Screening crystals that contain calcium by band gap

The question was which of 8 crystals that contain calcium reaches a band gap of 2.531 eV within 0.100 eV, and we answered it by calculating one candidate at a time with PBE in SIESTA.

Earlier calculations provide the mean nearest-neighbour distance for the candidates, as summarised in the table.

| candidate | structure | mean nearest-neighbour distance (Å) |
|---|---|---|
| CaCdGeSe3 | P-6 | 2.75 |
| CaHgF3 | R3c | 2.34 |
| Ca2HfPtO6 | C2/m | 2.12 |
| CaLi9Co2 | P6/mmm | 2.64 |
| Ca6GaAu | C2/m | 3.14 |
| BaCaAsI | Pmm2 | 2.97 |
| CaZr2PbO6 | Amm2 | 2.14 |
| CaZr2SnO6 | P4/mmm | 2.24 |

For crystals that contain calcium, earlier results show a smaller band gap mostly where the mean nearest-neighbour distance is larger, so this trend guides the search.

1. A first calculation for CaZr2PbO6 yields a band gap of 3.174 eV.
2. The result exceeds the target, so the next choice was CaHgF3, with its larger mean nearest-neighbour distance of 2.34 Å. It gives 0.000 eV.
3. As this falls short of the target, we moved to CaZr2SnO6, a crystal with a smaller mean nearest-neighbour distance (2.24 Å), which gives 2.562 eV.

With this the target of 2.531 eV is met within the tolerance, and this crystal is the answer.